At which share of Zn replaced by Cd does ZnO (wurtzite) have a lattice parameter c of 5.63 Å, within 0.01 Å? Calculations with r2SCAN in the unnamed plane-wave code provide the answer. It is worth keeping in mind that the runs are limited to a fixed set of settings, namely 0, 33.3, 50, 83.3 and 100 %.

At 83.3 %, the starting point, the result is 5.60 Å. That is too low, and a single run does not show which way to move, so a second run follows at 100 %. It gives 5.63 Å. This is within the tolerance of the target, so the search ends here.